The aim was to find the biaxial strain in the (001) plane at which the strain normal to the plane of ZnCd2Te2S (Imm2) reached -1.011 %, within 0.200 %. This was determined by calculations with Stillinger-Weber in LAMMPS. Calculations could be carried out only at -2, -1, +1 and +2 %.

A first calculation at -2 % yielded 2.171 %. The result up to this point was too high. Because a crystal that is stretched in a plane usually gets thinner across it, the setting was changed to +1 %. This gave -1.042 %. This met the tolerance, and the search stopped after two runs. By interpolation between the runs, a result of exactly -1.011 % would correspond to about +0.97 %.